This section searches for the share of Ga replaced by In at which Al2Ga3N5 (Cm) has a band gap of 3.92 eV, within 0.10 eV. The runs use HSE06@PBE in GPAW 26.7.0. All structures were first relaxed with PBEsol, and these relaxed structures were used here. Results are available for 0, 33.3, 66.7 and 100 %, and nowhere in between.

Starting at 33.3 % gives a value of 2.86 eV.

This is too low, and one run does not show which way to go, so a second run follows at 0 %. It gives 3.90 eV.

Since this lies within the tolerance of the target, no further runs are needed.